I want to know at which share of Te replaced by Se the density of GeSn3Te4 (R3m) comes to 6.05 g/cm³, within 0.02 g/cm³. To find out, I run PBEsol calculations in VASP. I can only run the calculation at the following settings: 0, 25, 50, 75 and 100 %.

A run at 75 % comes first, and it yields 6.14 g/cm³. The value so far is too high, but I do not yet know which way to go. A second run at 100 % gives 6.05 g/cm³. This result lies within the tolerance of the target value, so no further run is needed.